The target is a density of states near the Fermi level of 0.86 states/eV per atom, within 0.02 states/eV per atom. There are 12 crystals of space group I4_1md to choose from. Candidates are calculated one by one, using PBEsol in GPAW.

For each candidate, the mean atomic mass is known in advance. It is shown below.

```json
[
  {"candidate": "WP", "mean atomic mass (u)": 107.4},
  {"candidate": "NbMnN", "mean atomic mass (u)": 54.0},
  {"candidate": "BaInAs", "mean atomic mass (u)": 109.0},
  {"candidate": "MoP", "mean atomic mass (u)": 63.5},
  {"candidate": "BaAlGe", "mean atomic mass (u)": 79.0},
  {"candidate": "MoAs", "mean atomic mass (u)": 85.4},
  {"candidate": "Sb2Te3", "mean atomic mass (u)": 125.3},
  {"candidate": "BaInSb", "mean atomic mass (u)": 124.6},
  {"candidate": "BaInBi", "mean atomic mass (u)": 153.7},
  {"candidate": "TiMoN", "mean atomic mass (u)": 52.6},
  {"candidate": "CeAlSi", "mean atomic mass (u)": 65.1},
  {"candidate": "V2TeO2", "mean atomic mass (u)": 52.3}
]
```

Earlier results for crystals of space group I4_1md show a trend. Those with a higher mean atomic mass mostly have a lower density of states near the Fermi level. This guides the choice.

The search begins with NbMnN. The density of states near the Fermi level is 0.56 states/eV per atom. That is too low. So the next crystal should have a lower mean atomic mass. The choice is V2TeO2, with a mean atomic mass of 52.3 u. It gives 0.86 states/eV per atom. This is the crystal we were looking for.